This section looks at the density of MgAlGaSe4 (I-4). We look for the pressure where it equals 4.28 g/cm³, within 0.02 g/cm³. All runs use AM05 in VASP 6.6.1. The runs are limited to 0, 1, 2 and 4 GPa.

We start at 0 GPa. The result is 4.06 g/cm³. The result was too low, so the setting had to change. From physics, pressure raises the density. This points to 1 GPa, which gave 4.18 g/cm³. A linear estimate from the last two runs gives about 1.8 GPa. The closest setting we have is 2 GPa. The run there gives 4.28 g/cm³. This is within the tolerance of the target, so the search ends.